We look for the biaxial strain in the (111) plane at which the strain normal to the plane of SiGe3C4 (P-43m) reaches -0.756 %, within 0.080 %, and answer this with PBEsol calculations in VASP 6.6.1. At present the workflow accepts just the settings -3, -1.5, +1.5 and +3 %.

We begin with a run at -1.5 %, which gives 0.395 %. The current value is too high, and a crystal that is stretched in a plane usually gets thinner across it. The next run therefore uses +1.5 % and returns -0.368 %. Drawing a straight line through the last two results, we expect the target at about +3.0 %. The closest setting we can use is +3 %, which gives -0.710 %. This is within the tolerance, so the search ends.